The question is at which biaxial strain in the (0001) plane the minimum direct gap of HgS (P3_221) comes to 1.880 eV, within 0.010 eV. It is settled by HSE06 calculations run in PySCF. These calculations use structures previously relaxed with PBE+D3(BJ). We can run at -3, -2, -1 and 0 %, nothing in between.

First run at 0 % gives 2.034 eV. -1 % comes next, because the first run, made at an extreme setting, gave too high a value and left settings on one side only. Result: 1.958 eV. A straight line through the last two runs reaches the target at about -2.0 %. The nearest available setting is -2 %, which gives 1.884 eV. This is within the tolerance, so the search ends.